At what biaxial strain in the (001) plane does the band gap of GeSn3O8 (C2/m) reach 2.5 eV within 0.1 eV? Runs with HSE06@PBE in GPAW 26.7.0 settle this. All structures were first relaxed with PBEsol and then used for these calculations. Calculations are available only at -3, -1.5, 0, +1.5 and +3 %, so the answer must be chosen from these settings.

The search begins at 0 % with a value of 2.7 eV. With the value above the target and no slope available from one run, a second run is made at +3 %, giving 2.3 eV.

A straight line through the last two runs reaches the target near +1.5 %. The nearest available setting, +1.5 %, gives 2.5 eV. With this result inside the tolerance, the search stops.

For reference, the runs described above are listed below in the order of execution.

| strain (%) | band gap (eV) |
|---|---|
| 0 | 2.7 |
| 3 | 2.3 |
| 1.5 | 2.5 |